Calculations with SCAN in VASP, one candidate at a time, are to find which of 10 crystals that contain tin has a volume per atom of 23.8 Å³ within 0.7 Å³. The mean atomic mass of each candidate is already known and is listed below.

```json
[
  {"candidate": "SiGeSn2O8", "structure": "Pmmm", "mean atomic mass (u)": 38.84},
  {"candidate": "SnSeS", "structure": "Imma", "mean atomic mass (u)": 76.58},
  {"candidate": "SnPbSeS", "structure": "R3m", "mean atomic mass (u)": 109.24},
  {"candidate": "BaSrZrSnO6", "structure": "I-4", "mean atomic mass (u)": 53.09},
  {"candidate": "MgAuSn", "structure": "half-Heusler", "mean atomic mass (u)": 113.33},
  {"candidate": "Ba2ZrSnO6", "structure": "P4/mmm", "mean atomic mass (u)": 58.06},
  {"candidate": "La2MgAu2Sn", "structure": "P3m1", "mean atomic mass (u)": 135.80},
  {"candidate": "MgAl2SnO6", "structure": "R32", "mean atomic mass (u)": 29.30},
  {"candidate": "HgSnTeSe", "structure": "Pmm2", "mean atomic mass (u)": 131.47},
  {"candidate": "Si5Sn2C", "structure": "Cmm2", "mean atomic mass (u)": 48.73}
]
```

Earlier results for crystals that contain tin show that those with a higher mean atomic mass mostly have a larger volume per atom. The choice of candidate follows this rule. For SnPbSeS, the first candidate, the volume per atom comes out as 27.3 Å³. Since the result is too high, SnSeS is taken next, with its lower mean atomic mass of 76.58 u. It gives 25.3 Å³. Drawn through the last two results, a straight line meets the target at a mean atomic mass of about 52.09 u. Nearest among those left is BaSrZrSnO6, at 53.09 u. It yields 14.0 Å³. This result is too low, so a crystal with a higher mean atomic mass is taken next: Ba2ZrSnO6, with a mean atomic mass of 58.06 u. It gives 14.5 Å³. The search ends here. Its guiding rule and the values found so far require a mean atomic mass between 58.06 u and 76.58 u, a range that none of the untried candidates occupies. The closest value, 25.3 Å³, was found for SnSeS.